Target: an electron affinity of 3.87 eV, within 0.07 eV, among 11 films with (11-20) faces. Candidates were calculated one by one with PBE in GPAW.

Earlier calculations give the band gap of each candidate:

| candidate | crystal structure | film | band gap (eV) |
|---|---|---|---|
| In2AsP(11-20) | P3m1 | 6.4 Å | 1.172 |
| ZnHgSeS(11-20) | P3m1 | 4.1 Å | 2.057 |
| Ga2PN(11-20) | R3m | 5.3 Å | 0.650 |
| AlInO3(11-20) | R3c | 7.8 Å | 1.711 |
| Al3InP4(11-20) | P3m1 | 4.0 Å | 2.151 |
| Tl3ICl2(11-20) | P-6m2 | 9.2 Å | 2.562 |
| ZnSiP2(11-20) | P3m1 | 3.8 Å | 1.544 |
| AlGa2SbP2(11-20) | P3m1 | 8.1 Å | 1.018 |
| CsRbF2(11-20) | R-3m | 8.4 Å | 4.288 |
| MnZnTeO(11-20) | P3m1 | 7.8 Å | 0.740 |
| InAuTe2(11-20) | P3m1 | 4.6 Å | 1.599 |

For films with (11-20) faces, earlier results show that a larger band gap mostly goes with a smaller electron affinity. The choice of candidate follows this. The first candidate is Tl3ICl2(11-20), with an electron affinity of 2.75 eV. Too low. A smaller band gap should help, so ZnSiP2(11-20) (1.544 eV) comes next, giving 4.21 eV. A linear estimate from the last two points suggests a band gap near 1.781 eV. The closest remaining candidate is AlInO3(11-20), at 1.711 eV, giving 4.83 eV. AlInO3(11-20) does not follow the rule of thumb: its result lies further from the target, so the band gap alone is not enough. We continued. Because the last result is too high, the search moves to a crystal with a larger band gap, namely Al3InP4(11-20) (2.151 eV). The result is 3.72 eV. Linearly, the target should lie at a band gap of about 2.092 eV. The nearest remaining crystal is ZnHgSeS(11-20) (2.057 eV), which gives 3.93 eV. This is the crystal sought, so the search ends here.